The lattice parameter a of B2Te5 (I4/m) is to reach 7.922 Å, within 0.007 Å, by choice of the share of B replaced by Zn. Runs use PBE in VASP. The available settings are limited to 0, 6.25, 12.5 and 25 %.

At 25 % the result is 7.837 Å. The result of the first run, made at an end of the range, is too low. Only settings on one side are left, and 12.5 % comes next, giving 7.919 Å. This meets the target within the tolerance. The search ends after two runs.